## Strain along [0001] under uniaxial stress and the Fermi velocity of AuPdSn2 (P-3m1)

The task for AuPdSn2 (P-3m1) is to find the strain along [0001] under uniaxial stress that brings its Fermi velocity to 9.49 ×10⁵ m/s, within 0.04 ×10⁵ m/s, using LDA calculations in FLEUR MaX-R8.1. Relaxation of the structures was done separately, with PBEsol, ahead of these runs. Of all possible settings, only -1, 0, +1 and +2 % can be used in a run.

Run 1, at +1 %, comes out at 9.75 ×10⁵ m/s. That is too high, and one run does not show which way to move, so a second run goes at 0 %. It gives 9.52 ×10⁵ m/s. This meets the tolerance. Search finished.